For VC (WC type), we seek the biaxial strain in the (0001) plane at which the density comes to 5.707 g/cm³ within 0.020 g/cm³, using r2SCAN calculations in VASP 6.6.1. Calculations are available only at -2, -1, 0, +1 and +2 %, so the answer must be chosen from these settings.

At 0 %, the starting point, the result is 5.625 g/cm³. The value so far is too low. Since stretching a crystal usually lowers its density, the next run uses -2 %, which gives 5.809 g/cm³. A straight line through the two latest results gives about -0.9 % for the target. The nearest available setting, -1 %, yields 5.717 g/cm³. The target of 5.707 g/cm³ is thereby reached within the tolerance, after three runs in total.

The table below lists all runs described above, in the order in which they were performed.

\begin{tabular}{lr}
\hline
strain (\%) & density (g/cm³) \\
\hline
0 & 5.625 \\
-2 & 5.809 \\
-1 & 5.717 \\
\hline
\end{tabular}